We seek the biaxial strain in the (110) plane at which Ge (diamond) has a density of 5.332 g/cm³. A deviation of 0.006 g/cm³ is accepted. The density is calculated with Tersoff, using LAMMPS 22 Jul 2025. The choice of setting is limited. A run can be made at -1.5, -1, -0.5 and 0 % only.

A first calculation at -1.5 % yields 5.458 g/cm³.
So far the result is too high. It is known that stretching a crystal usually lowers its density. The search therefore moves to -1 %. The value there is 5.415 g/cm³.
On a linear estimate, the target lies at about -0.03 %. The nearest setting we can use is 0 %. There the value is 5.330 g/cm³.
This is within the tolerance. No further run is needed.